The aim was to find the pressure that brings the lattice parameter a of Si4C (C2/m) to 11.491 Å, within 0.010 Å. The calculations used PET-OMAD-S in UPET. No setting other than 0, 3, 6 and 9 GPa is accessible to the calculations.

The first run, at 0 GPa, gave 11.683 Å.

So far the result is too high. It is known that pressure usually shortens the lattice parameters. The search therefore moves to 3 GPa. There the value is 11.583 Å.

The last two runs define a straight line that meets the target at roughly 5.8 GPa. The nearest setting we could use was 6 GPa, and it gave 11.494 Å.

This lies within the tolerance of the target value. No further runs are needed.